For 11 crystals of three elements I look for a band gap of 0.8 eV, allowing 0.2 eV. The band gap is calculated in VASP 6.6.1 with HSE06, one candidate after another. The structures used here had been relaxed beforehand with PBE, not with the method of the calculations themselves. Each candidate's mean atomic mass is given below. These values are known before the search starts.

\begin{tabular}{lrr}
\hline
candidate & structure & mean atomic mass (u) \\
\hline
Ti2GeO6 & C2 & 29.4 \\
ScIn5N6 & Cm & 58.6 \\
GeSnO4 & I-4m2 & 42.6 \\
CsLi3S2 & P-3m1 & 36.3 \\
Ba4TeSe3 & Pm-3m & 114.2 \\
Mg5TeSe4 & I-4m2 & 56.5 \\
MnZnS2 & P3m1 & 46.1 \\
Si4GeC5 & I-4m2 & 24.5 \\
LuAlO3 & R32 & 50.0 \\
TaPbS2 & P6\_3/mmc & 113.1 \\
FeTeS & Pmn2\_1 & 71.8 \\
\hline
\end{tabular}

For crystals of three elements, earlier results show that a smaller band gap mostly comes with a higher mean atomic mass. This guides my choice among the candidates. The first candidate is CsLi3S2, and its band gap comes out as 3.6 eV. Since the result lies above the target, I choose a candidate with a higher mean atomic mass. It is FeTeS (71.8 u), and the result is 1.4 eV. To bring the value down I take TaPbS2, whose mean atomic mass of 113.1 u is higher. It yields 0.0 eV. After three runs, I have not found a suitable crystal. The results and the search rule place the mean atomic mass of the wanted crystal between 71.8 u and 113.1 u, and no candidate left untried lies in that interval. The nearest value I obtained was 1.4 eV, for FeTeS.